Choosing the share of O replaced by S to tune the lattice parameter c of AlInO3 (R32)

At which share of O replaced by S does the lattice parameter c of AlInO3 (R32) reach 15.68 Å, within 0.20 Å? Calculations with PBEsol in the unnamed code answer this. The calculations are limited to 0, 66.7, 83.3 and 100 %.

At 100 %, the starting value is 16.89 Å. With the first run at an extreme setting and its value too high, the search can only continue to one side. 83.3 % gives 16.24 Å.

A straight line through the last two runs reaches the target near 69 %. The nearest available setting, 66.7 %, gives 15.59 Å. That matches 15.68 Å within tolerance, so the search stops here, after three runs.